## Screening films with (110) faces that contain carbon by surface energy

Which of 11 films with (110) faces that contain carbon has a surface energy of 1.590 J/m², to within 0.100 J/m²? We calculate the surface energy one candidate at a time with PBE in VASP.

For each candidate the mean nearest-neighbour distance is already known from earlier calculations:

```
candidate      crystal structure    film  mean nearest-neighbour distance (Å)
HfTaNbC3(110)               I4mm   9.1 Å                                2.170
Hf6C5(110)                  C2/m   4.7 Å                                2.158
TiNb2CN2(110)               I4mm   8.8 Å                                2.119
TiC(110)               rock salt  12.3 Å                                2.114
V2CN(110)                 P4/mmm   4.1 Å                                1.989
Zr5CN4(110)               I4/mmm   9.2 Å                                2.210
HfC(110)               rock salt   6.6 Å                                2.170
NbVC2(110)                P4/mmm   4.4 Å                                2.061
ZrHfC2(110)               P4/mmm   4.7 Å                                2.214
Pd2BC2(110)               I4/mmm   4.1 Å                                1.702
CaAl2C2(110)                P2/m  10.0 Å                                2.034
```

For films with (110) faces that contain carbon, earlier results suggest that the mean nearest-neighbour distance and the surface energy tend to rise together. That helps in choosing which candidate to try.

The search begins with CaAl2C2(110). Its calculated surface energy is 0.430 J/m². Too low, so we pick a larger mean nearest-neighbour distance. For Zr5CN4(110), with 2.210 Å, we get 1.393 J/m². We need a higher value, so we choose ZrHfC2(110) with its larger mean nearest-neighbour distance of 2.214 Å. It gives 1.736 J/m². We did not find the crystal we were looking for. The results and the guiding rule narrow the mean nearest-neighbour distance down to the range from 2.210 Å to 2.214 Å, yet no untried candidate on our list sits inside it. Of everything computed, ZrHfC2(110)'s value of 1.736 J/m² came closest.